Selecting from crystals of space group Pm by Young's modulus

The task: find which of 10 crystals of space group Pm reaches a Young's modulus of 253 GPa, within 8 GPa, calculating one candidate at a time with MACE-MPA-0 in MACE 0.3.16.

The volume per atom of the candidates, taken from earlier calculations, is listed below.

```
candidate     volume per atom (Å³)
Zr2TiMoSi4                    16.1
Zr3Nb2Cr3N8                   10.5
PtIr3Si3Ge                    15.0
Mg4ZnCdAs4                    21.8
CoNi2IrSi4                    12.7
Mn3Cu2AuSn2                   15.9
Ni3RuSi4                      12.6
TaSi5C6                       11.2
AlGaIn6P8                     25.2
SrHfZnCd3Sb4                  26.8
```

For crystals of space group Pm, earlier results link a larger volume per atom to lower values of Young's modulus in most cases, which guides the choice of candidate.

The first candidate is AlGaIn6P8, with a Young's modulus of 81 GPa.

The value is too low, so PtIr3Si3Ge is tried next for its smaller volume per atom of 15.0 Å³. It gives 233 GPa.

A straight line through the last two results puts the target at a volume per atom of about 13.7 Å³. Of the crystals left, CoNi2IrSi4 comes nearest (12.7 Å³), and it gives 207 GPa.

The result for CoNi2IrSi4 moved away from the target, against the rule of thumb, so the volume per atom is not all that counts. The search goes on. Since the value falls short of the target, the search moves to a smaller volume per atom and takes Zr3Nb2Cr3N8 (10.5 Å³). Its result is 250 GPa.

The search therefore ends here with the crystal sought.